## Target effective electron mass within crystals of space group I-4 that contain selenium

Goal: find which of 11 crystals of space group I-4 that contain selenium has an effective electron mass of 0.137 mₑ, within 0.008 mₑ. We calculate the effective electron mass one candidate at a time with PBE in the unnamed plane-wave code.

Each candidate's minimum direct gap is known from previous calculations and listed below.

| candidate | minimum direct gap (eV) |
|---|---|
| ZnHgSiSe4 | 1.29 |
| K2ZnSiSe4 | 2.21 |
| K2HgSiSe4 | 1.50 |
| GaAuGeSe4 | 0.56 |
| Li2CdSiSe4 | 2.40 |
| K2CdSiSe4 | 2.00 |
| AlGaAg2Se4 | 0.65 |
| Ga2CdSe4 | 1.34 |
| KIn2AgSe4 | 0.59 |
| AlCuSiSe4 | 1.66 |
| ZnAl2Se4 | 2.15 |

Earlier work on crystals of space group I-4 that contain selenium suggests a rule of thumb: where the minimum direct gap is larger, the effective electron mass is mostly larger too. We follow it here.

Li2CdSiSe4 goes first and gives 0.263 mₑ. Too high, so we chose Ga2CdSe4, with a smaller minimum direct gap of 1.34 eV. It gives 0.139 mₑ. That settles it: this is the crystal we were looking for.